The share of Sc replaced by Al required for the formation energy of YSc5N6 (P2/m) to reach -1.35 eV/atom, within a tolerance of 0.01 eV/atom, is located by a series of PBEsol runs in VASP. The accessible settings were limited to 0, 20, 60, 80 and 100 %, and no intermediate values were considered.

A value of -1.83 eV/atom results from the initial calculation at 20 %.

This falls short of the target, and with only one run available the direction of change is unknown. A run at 0 % gives -2.02 eV/atom.

Since the previous step increased the deviation, a run on the opposite side, at 80 %, is performed and gives -1.37 eV/atom.

The previous step brought the value closer to the target without reaching it. Continuing to 100 % gives -1.31 eV/atom.

No setting meets the tolerance. The neighbouring settings 80 % and 100 % give results either side of the target of -1.35 eV/atom, but neither lies close enough. The nearer is 80 %, with -1.37 eV/atom, and a straight line between the two results reaches -1.35 eV/atom at about 87 %.